Search among crystals of space group Cmmm for a target formation energy

Runs with TPSS in VASP 6.6.1 are used to find a crystal with a formation energy of −2.873 eV/atom, within 0.100 eV/atom. There are 11 crystals of space group Cmmm to choose from, and they are calculated one at a time. The table below lists the known mean atomic mass of each candidate.

<table>
<tr><th>candidate</th><th>mean atomic mass (u)</th></tr>
<tr><td>NaLiTa2S6</td><td>58</td></tr>
<tr><td>SiGeO4</td><td>27</td></tr>
<tr><td>NaLiTa2O6</td><td>49</td></tr>
<tr><td>NaLiTa2Se6</td><td>87</td></tr>
<tr><td>GeSnO4</td><td>43</td></tr>
<tr><td>NbSi</td><td>60</td></tr>
<tr><td>InWO4</td><td>60</td></tr>
<tr><td>TiSiO4</td><td>23</td></tr>
<tr><td>Ta2O5</td><td>63</td></tr>
<tr><td>Ga3Ni5</td><td>63</td></tr>
<tr><td>AgMo</td><td>102</td></tr>
</table>

The choice of candidates is guided by earlier results. For crystals of space group Cmmm, those with a higher mean atomic mass mostly have a higher formation energy.

The search starts with AgMo. The result is 0.500 eV/atom. The target is lower than this. A lower mean atomic mass is needed. SiGeO4, with 27 u, yields −2.198 eV/atom. Too high a value calls for a lower mean atomic mass. The next candidate is TiSiO4, at 23 u. The result is −2.848 eV/atom. This is within the tolerance. This crystal is the one sought.